# Crystals of space group P3m1 that contain carbon: looking for a suitable mean nearest-neighbour distance

The question was which of 12 crystals of space group P3m1 that contain carbon has a mean nearest-neighbour distance of 1.907 Å, to within 0.010 Å. I calculated the mean nearest-neighbour distance for one candidate at a time with r2SCAN in GPAW 26.7.0. The table below lists each candidate together with its mean atomic mass, known beforehand.

| candidate | mean atomic mass (u) |
|---|---|
| NbSi5C6 | 25.45 |
| Si3Ge4C | 48.35 |
| Si4SnC5 | 29.11 |
| TiTaMoC3 | 60.13 |
| TiSiC2 | 24.99 |
| ZrSiC2 | 35.83 |
| HfSiC2 | 57.65 |
| HfMoCN | 75.11 |
| Ge2Sn5C3 | 77.48 |
| SiGe3C2 | 45.00 |
| Si3Sn4C | 71.39 |
| Zr2Si3Sn2C3 | 54.02 |

Past results for crystals of space group P3m1 that contain carbon show the mean atomic mass and mean nearest-neighbour distance rising together for the most part, with a higher mean atomic mass generally meaning a larger mean nearest-neighbour distance. That shaped the order of the search. First up was HfSiC2, at 1.951 Å. Being above the target, this pointed towards a lower mean atomic mass, so I took Si3Ge4C next, with a mean atomic mass of 48.35 u, and got 2.246 Å. With Si3Ge4C the search went backwards, despite the rule of thumb, so the mean atomic mass evidently isn't everything. Being above the target, this pointed towards a lower mean atomic mass, so I took NbSi5C6 next, with a mean atomic mass of 25.45 u, and got 1.910 Å. So this is the crystal in question, and the search ended after three runs.